The task is to find, among 13 crystals that contain oxygen, a crystal whose maximum atomic spin moment is 3.03 μB, within 0.10 μB. Each candidate is calculated in turn with r2SCAN+D3(BJ) as implemented in VASP 6.6.1.

The table below lists the volume per atom of the candidates, as obtained in earlier calculations.

```
candidate           volume per atom (Å³)
Cd2FeClO3 (P4/nmm)                  13.8
MoO2 (rutile)                       11.4
CuSiO3 (Pmma)                       11.2
CuGeO3 (Pmma)                       11.7
Nd2TeO2 (P-3m1)                     20.7
MnC2O6 (P2_1/c)                     13.3
MoO2 (fluorite)                      9.9
CuSnO3 (Pmma)                       11.6
CuSnH12N2O6 (P-1)                    7.5
Al2CuO4 (spinel)                     9.3
CuH4Cl2O2 (Pmna)                    11.8
Ca2FeClO3 (P4/nmm)                  14.2
MoO2 (I4_1/amd)                     12.9
```

Earlier results for crystals that contain oxygen show a tendency for the maximum atomic spin moment to be larger when the volume per atom is larger. This is used to guide the selection.

Starting with Ca2FeClO3, we obtain a maximum atomic spin moment of 3.93 μB. Since the result is too high, the next candidate should have a smaller volume per atom. We choose CuH4Cl2O2, with 11.8 Å³, and obtain 0.66 μB. The last two results define a straight line that reaches the target at a volume per atom of about 13.5 Å³. The nearest candidate still available is MnC2O6, with 13.3 Å³, and its result is 3.00 μB. This value agrees with the target of 3.03 μB within the tolerance, so this crystal is the one looked for.